### Biaxial strain in the (0001) plane as a means of setting the density of Nb2CN (P-3m1)

The aim is to determine the biaxial strain in the (0001) plane for which Nb2CN (P-3m1) attains a density of 8.001 g/cm³, within a tolerance of 0.020 g/cm³. The calculations are carried out in VASP 6.6.1 with PBEsol. Calculations are available only at the following settings: -1, 0, +1 and +2 %.

A first calculation at 0 % returns 8.239 g/cm³.

So far the result is too high. It is known that stretching a crystal usually lowers its density. The search therefore moves to +2 %, which yields 8.014 g/cm³.

This is close enough to the target of 8.001 g/cm³ to satisfy the tolerance. The search therefore ends, having required two runs.